This search looked among 13 crystals of three elements for one with a minimum direct gap of 3.88 eV, within 0.10 eV. Candidates were calculated one after another using LDA in GPAW 26.7.0. The structures used here had first been relaxed with HSE06.

Known values of mean atomic mass for the candidates are listed below.

| candidate | structure | mean atomic mass (u) |
|---|---|---|
| Ge2Bi2O7 | Fd-3m | 61.38 |
| BaW2S6 | C2/m | 77.49 |
| K2CO3 | P6_3/mcm | 23.03 |
| MgGeN2 | R-3m | 31.24 |
| AlInAs2 | P3m1 | 72.91 |
| ZnSnP2 | I-42d | 61.51 |
| Ga3SbN2 | Cmc2_1 | 59.82 |
| NbTlO4 | P2/c | 60.21 |
| SnSiO4 | I-4 | 35.13 |
| ScCuSe2 | R-3m | 66.61 |
| GaCuTe2 | I-42d | 97.12 |
| InBiO3 | Cm | 74.36 |
| Ba2HfSe4 | I4/mmm | 109.86 |

For crystals of three elements, earlier results indicated that the minimum direct gap is mostly smaller where the mean atomic mass is higher. This was used to pick candidates.

SnSiO4 was taken as the first candidate. Its minimum direct gap was 3.47 eV. To raise the value, a lower mean atomic mass was needed. MgGeN2, with a mean atomic mass of 31.24 u, came next and gave 0.90 eV. MgGeN2 did not follow the rule of thumb, and its result lay further from the target. The mean atomic mass was thus not all that counted, and the search went on. Being too low, this pointed to a crystal with a lower mean atomic mass. The choice was K2CO3, with 23.03 u, and it gave 3.89 eV. This crystal satisfied the target within the tolerance, and no further candidates were checked.